**Reaching a chosen mean nearest-neighbour distance in Ba2ZrTiO6 (Pmm2) by adjusting the biaxial strain in the (001) plane**

For Ba2ZrTiO6 (Pmm2), the biaxial strain in the (001) plane giving a mean nearest-neighbour distance of 2.1547 Å within 0.0010 Å is sought through PET-MAD-S 1.6 calculations in UPET 0.3.1. We considered exclusively the values 0, +1, +2 and +3 %.

Initially, at +3 %, the value is 2.1600 Å. Because stretching a crystal usually moves its atoms apart, a result that is too high points to +2 % as the next setting. This run gives 2.1543 Å. Since this matches the target of 2.1547 Å within the tolerance, no further runs are needed.